We seek the pressure at which Pd2Si (P-62m) has a density of 9.455 g/cm³, within 0.030 g/cm³. The answer comes from PET-OMat-S calculations in UPET. The calculations can be done at 0, 2.5, 5 and 7.5 GPa only.

We start at 0 GPa. The result is 9.256 g/cm³. A value that is too low calls for a change of setting. Since pressure raises the density, the change went toward 5 GPa. This gave 9.519 g/cm³. The results at 0 GPa and 5 GPa lie on either side of the target. The next setting, 2.5 GPa, lies between them. It gives 9.388 g/cm³. The search ends without a match. The settings 2.5 GPa and 5 GPa are neighbours, and the target of 9.455 g/cm³ lies between their results. Neither result is within the tolerance. The closest is 5 GPa, with 9.519 g/cm³. A straight line between the two results reaches the target at about 3.8 GPa.